Which pressure brings the Poisson's ratio of ZrGeO4 (I4_1/a) to 0.322 within 0.002? Runs with PBEsol in VASP 6.6.1 answer this. Calculations exist for 0, 5, 10 and 15 GPa and for no other settings.

A first calculation at 15 GPa returns 0.343.

The first run used an end setting and gave a value that was too high. Only settings on one side remain. The next is 10 GPa, which gives 0.335.

A straight line through the last two runs reaches the target near 1.9 GPa. The closest available setting is 0 GPa, which gives 0.319.

The results at 0 GPa and 10 GPa bracket the target. The run at 5 GPa, in between, gives 0.327.

The search ends without a match. The target of 0.322 falls between the results for 0 GPa and 5 GPa, but both miss the tolerance. 0 GPa comes closest, at 0.319. Linear interpolation gives about 1.9 GPa for the target.